Crystals that contain ruthenium with a prescribed mean nearest-neighbour distance

Among 11 crystals that contain ruthenium, we look for one with a mean nearest-neighbour distance of 2.08 Å, to within 0.03 Å. Candidates are calculated one after another with PBE in VASP.

The table below gives the known mean atomic mass of each candidate.

```
candidate        structure  mean atomic mass (u)
Ca2TiRuO6           P4/mmm                 32.51
Ni2RuSi6            I4/mmm                 43.00
CaRu2SnO6              R32                 45.69
Al2CoCuRu2          P4/mmm                 63.10
HfRuSb        half-Heusler                133.77
RuW                 P4/mmm                142.45
Ru3WO8                P2/m                 51.25
Ba2Sr2RuMoO8          Amm2                 55.35
CoNiRuSi6             Imm2                 43.02
TaRu3           Cu3Au type                121.04
Al2CoRu               P4mm                 53.49
```

The choice is guided by earlier results for crystals that contain ruthenium: in these, a higher mean atomic mass mostly comes with a larger mean nearest-neighbour distance.

1. The first candidate is TaRu3. Its mean nearest-neighbour distance comes out at 2.76 Å.
2. The last result is too high, so the next candidate has a lower mean atomic mass: Ca2TiRuO6, with 32.51 u. It gives 2.09 Å.

This is the crystal that was looked for. The search took two runs.